**Finding the biaxial strain in the (0001) plane that gives ZnBeS2 (R3m) the wanted strain normal to the plane**

Here we search for the biaxial strain in the (0001) plane that gives ZnBeS2 (R3m) a strain normal to the plane of -0.9 %, within 0.1 %. Each run is a calculation with MS2 in VASP. We can only run the calculations at the following settings: -1.6, -0.8, +0.8 and +1.6 %. Values in between are not available.

Our first run is at -1.6 %. It gives 0.8 %.
So far the value is too high. Here some physics helps: a crystal that is stretched in a plane usually gets thinner across it. Following that, we try -0.8 % and get 0.4 %.
With a straight line through the two latest results, we expect the target near +1.80 %. The nearest setting we have is +1.6 %, and there we get -0.9 %.
This falls within the tolerance, so the search is finished.

To sum up, this table shows each run we made, in the same order as in the text.

| strain (%) | normal strain (%) |
|---|---|
| -1.6 | 0.8 |
| -0.8 | 0.4 |
| 1.6 | -0.9 |